Among 10 films that contain potassium, one is sought whose ionisation energy is 4.9 eV within 0.1 eV. Calculations with PBEsol in Quantum ESPRESSO are run on one candidate after another.

Earlier calculations give the band gap for each candidate:

<table>
<tr><th>candidate</th><th>crystal structure</th><th>film</th><th>band gap (eV)</th></tr>
<tr><td>KHS(010)</td><td>P2_1/m</td><td>7.3 Å</td><td>3.1</td></tr>
<tr><td>KTiSe2(11-20)</td><td>R3m</td><td>3.7 Å</td><td>0.3</td></tr>
<tr><td>K2Be2AsP(11-20)</td><td>P-6m2</td><td>7.6 Å</td><td>1.5</td></tr>
<tr><td>KY2AgO4(010)</td><td>C2/m</td><td>6.8 Å</td><td>2.6</td></tr>
<tr><td>CsKH2(001)</td><td>–</td><td>11 Å, Cs at the surface</td><td>1.4</td></tr>
<tr><td>KCl(001)</td><td>rock salt</td><td>15.6 Å</td><td>5.0</td></tr>
<tr><td>KSnAs(10-10)</td><td>P6_3mc</td><td>7.1 Å</td><td>0.4</td></tr>
<tr><td>RbKCl2(11-20)</td><td>R-3m</td><td>11.3 Å</td><td>4.3</td></tr>
<tr><td>KTlBr2(11-20)</td><td>P-3m1</td><td>9.0 Å</td><td>3.2</td></tr>
<tr><td>Cs2KI3(001)</td><td>–</td><td>10 Å, Cs at the surface</td><td>3.8</td></tr>
</table>

Among films that contain potassium, a larger band gap has mostly gone with a higher ionisation energy in earlier results. That guides the choice here.

The first candidate is KTiSe2(11-20). Its ionisation energy comes out at 3.5 eV.

Since the result is too low, we turn to KY2AgO4(010), which has a larger band gap (2.6 eV). It gives 4.1 eV.

The value falls short, so we pick Cs2KI3(001), with a larger band gap of 3.8 eV. Its result is 4.8 eV.

That fits the target of 4.9 eV. The crystal is found after three runs.